This section locates, by PBEsol calculations in Quantum ESPRESSO, the biaxial strain in the (010) plane for which the volume per atom of Al2AsN (Cm) equals 15.49 Å³ within 0.02 Å³. Calculations are available only at -1, -0.5, 0, +0.5 and +1 %.

The first run, at +1 %, gives 15.77 Å³.

It is known that stretching a crystal usually gives it more volume. As the result was too high, the search moved to 0 % and obtained 15.58 Å³.

From the last two runs, a linear estimate puts the target at about -0.47 %. The closest available setting is -0.5 %, which gives 15.49 Å³.

This meets the target: at -0.5 %, the value is 15.49 Å³.